Among 11 crystals of space group I-4, I looked for one with a band gap of 1.957 eV to within 0.200 eV, running PBE in CP2K on one candidate after the other. All geometries come from an earlier relaxation with PBEsol. The following list gives the mean atomic mass of each candidate, known in advance.

```
candidate   mean atomic mass (u)
GaPO4                         27
CuAuRe2O8                     63
LiIn2AuSe4                    94
AlPO4                         20
Al4As3PO16                    26
BPO4                          18
Ca2TiGeN4                     32
BaCdWMoO8                     55
Zn4SiSnO8                     38
ZrSi2GeO8                     29
Zr2HfNbO8                     48
```

In earlier results for crystals of space group I-4, the mean atomic mass and the band gap mostly move in opposite directions. A higher mean atomic mass therefore points to a smaller band gap, and that guides the choice.

The search begins with Ca2TiGeN4, which gives 2.852 eV. To bring the value down, the next candidate has a higher mean atomic mass: Zn4SiSnO8 (38 u). The result is 1.858 eV. The value is acceptably close to 1.957 eV, which makes this crystal the answer.